Calculations with MS2 in GPAW are used to determine the biaxial strain in the (0001) plane at which the band gap of WMoO4 (P-6m2) equals 0.798 eV, within 0.040 eV. The calculations were performed on structures previously relaxed with PBE+D3(BJ). Only a limited set of settings is available for the calculations, namely -3, -2, -1 and 0 %.

The search is begun at -3 %, where 1.087 eV is found. The first run is made at an extreme setting and yields a value that is too high. The remaining settings all lie on one side of it, so -1 % is chosen next. The result is 0.568 eV. Drawing a straight line through the two most recent results places the target at about -1.9 %. The calculation is carried out at -2 %, the setting closest to this, giving 0.818 eV. The target of 0.798 eV is thus met within the tolerance, and the search is complete after three runs.